We search 13 crystals that contain sulfur for a density of 7.679 g/cm³ within 0.200 g/cm³, running PBE in VASP 6.6.1 on one candidate after another.

The following table gives the mean atomic mass of every candidate.

| candidate | structure | mean atomic mass (u) |
|---|---|---|
| MgBe2S3 | P4/mmm | 23.1 |
| Cd2S | CdI2 type | 85.6 |
| Ga2SeS3 | P-4m2 | 52.4 |
| SbS2 | Pnnm | 62.0 |
| Ta2SN4 | P1 | 64.3 |
| Sr2SO | P4/mmm | 55.8 |
| ZnCd5S6 | P3m1 | 68.3 |
| LaAgS2 | Pmmn | 77.7 |
| PtSO | P3m1 | 81.0 |
| MgZn5S6 | P3m1 | 45.3 |
| CrSiS | P3m1 | 37.4 |
| TmS | rock salt | 100.5 |
| Zr3S2 | Cmc2_1 | 67.6 |

Earlier results for crystals that contain sulfur show that a higher mean atomic mass mostly goes with a higher density. This guides the choice of the next candidate. Starting with MgBe2S3, we obtain 1.841 g/cm³. To raise the value, we pick a crystal with a higher mean atomic mass, Cd2S at 85.6 u. It gives 6.272 g/cm³. Too low. The next choice is TmS, with a higher mean atomic mass of 100.5 u, and it returns 7.701 g/cm³. That value meets the target, which identifies this crystal and ends the search.